# Among crystals that contain gallium, a crystal with the wanted minimum direct gap

Among 13 crystals that contain gallium, the aim is to find a crystal with a minimum direct gap of 0.90 eV, within 0.10 eV. The calculations use rev-vdW-DF2 in Quantum ESPRESSO 7.5 and treat one candidate at a time. Earlier calculations provide the mean nearest-neighbour distance for every candidate, as listed in the table.

```
candidate	structure	mean nearest-neighbour distance (Å)
Ga8Se5S3	P3m1	2.427
GaB5P3N3	P-6m2	1.754
GaB3P2N2	P-6m2	1.782
LiGa3As2Se2	P-4m2	2.469
GaH2N	P3m1	1.307
GaB3AsN3	Cm	1.572
GaS	R-3m	2.352
Ga4TeSe3	P6_3mc	2.494
GaBN2	P-62m	1.566
Ga2TeSe	P-3m1	2.517
GaGe2BiS5	P3m1	2.625
GaS	R3m	2.350
GaB5N6	P-62m	1.494
```

Since earlier results for crystals that contain gallium show that those with a larger mean nearest-neighbour distance mostly have a smaller minimum direct gap, the mean nearest-neighbour distance of each candidate offered a guide to where its minimum direct gap would lie. The first candidate is GaBN2, and its minimum direct gap comes out as 2.42 eV. This is too high, so a crystal with a larger mean nearest-neighbour distance is next: GaS (R3m), whose mean nearest-neighbour distance is 2.350 Å. It gives 1.41 eV. This is above the target, and Ga2TeSe is chosen next for its larger mean nearest-neighbour distance of 2.517 Å. It yields 0.37 eV. A straight line through the last two results puts the target at a mean nearest-neighbour distance of about 2.432 Å. Of the candidates left, Ga8Se5S3 comes nearest (2.427 Å), and it gives 0.92 eV. The crystal therefore meets the condition, and no further candidates need to be checked.